The target is a transverse strain of 1.106 % (within 0.100 %) for InAu4Bi (R3). Calculations with PET-MAD-S 1.6 in UPET locate the required strain along [0001] under uniaxial stress. We considered exclusively the values -3, -1.5, +1.5 and +3 %.

We start at +3 % and obtain −1.033 %.

Physical reasoning sets the next step: a crystal that is stretched in one direction usually shrinks across it. As the value is too low, the search continues at −1.5 % and obtains 0.689 %.

From a straight line through the two latest results, the target lies near −2.6 %. We use −3 %, the closest setting, and obtain 1.428 %.

No setting meets the tolerance. The target of 1.106 % lies between the results for the neighbouring settings −3 % and −1.5 %, yet neither is close enough. The closest is −3 %, with 1.428 %. A straight line between the two results reaches the target at about −2.3 %.